There are 9 crystals that contain zirconium to choose from. The target is a bulk modulus of 121 GPa, with a tolerance of 5 GPa. The candidates are calculated one after another with PET-OMAD-S in UPET.

Earlier calculations give the mean nearest-neighbour distance for every candidate. We collect them in the following table.

| candidate | structure | mean nearest-neighbour distance (Å) |
|---|---|---|
| Zr2HfN3 | P-3m1 | 2.252 |
| ZrInCu2 | Heusler | 2.746 |
| ZrTi3Si2Ge2 | Pm | 2.541 |
| ZrPtGe | half-Heusler | 2.656 |
| ZrNb3CN3 | Amm2 | 2.168 |
| ZrSiGe4N8 | R3m | 1.931 |
| ZrNi2Sn | Heusler | 2.696 |
| ScZrN2 | P4/mmm | 2.246 |
| ZrNi | Cmcm | 2.617 |

The choice of candidate follows earlier results. For crystals that contain zirconium, the bulk modulus mostly falls as the mean nearest-neighbour distance rises.

The first candidate is ZrNi2Sn. Its bulk modulus comes out as 148 GPa. The value lies above the target. A crystal with a larger mean nearest-neighbour distance is therefore next. This is ZrInCu2, at 2.746 Å. The result is 120 GPa. The result lies within the tolerance. This crystal is the answer, found after two runs.